## Finding a crystal with a required band gap among crystals that contain phosphorus

We wish to identify which of 9 crystals that contain phosphorus comes within 0.04 eV of a band gap of 2.67 eV. Each candidate is calculated separately in VASP with SOGGA.

The following table gives the mean nearest-neighbour distance for every candidate. These values were obtained in earlier calculations.

```
candidate             mean nearest-neighbour distance (Å)
CdGeP2 (I-42d)                                     2.3772
Zn2PN3 (Cmc2_1)                                    1.7550
CuSi2P3 (Imm2)                                     2.2222
BP (zinc blende)                                   1.9529
Ba2Ca2BiPS (I4mm)                                  2.9273
Ga4As3P (P-43m)                                    2.3948
In2AsP (P4/mmm)                                    2.7660
InP (rock salt)                                    2.7153
CdGeAsP (I2_12_12_1)                               2.4121
```

To choose among the candidates, we can draw on earlier results for crystals that contain phosphorus. In these, crystals with a larger mean nearest-neighbour distance mostly have a smaller band gap.

Our starting candidate is CuSi2P3, whose band gap is found to be 0.00 eV.

The result lies below the target. We therefore turn to Zn2PN3, which has a smaller mean nearest-neighbour distance of 1.7550 Å, and obtain 2.67 eV.

Since the value lies within the tolerance, this is the crystal we set out to find. In total the search required two runs.